On the pressure required for a chosen minimum optical phonon frequency in AlFeO3 (R32)

This study identifies, by calculation, the pressure required for the minimum optical phonon frequency of AlFeO3 (R32) to equal 208.9 cm⁻¹ within 0.6 cm⁻¹. All runs use PBEsol as implemented in the unnamed code. The settings considered here are limited to 0, 2, 4 and 6 GPa.

A first run is performed at 2 GPa and gives 212.7 cm⁻¹. As the result lies above the target and the direction of change is not yet known, a second calculation is carried out at 6 GPa. It gives 220.5 cm⁻¹. The last two runs, joined by a straight line, indicate a setting of about 0.1 GPa. The nearest available choice is 0 GPa, returning 208.5 cm⁻¹. As this matches 208.9 cm⁻¹ within the tolerance, the procedure is complete after three runs.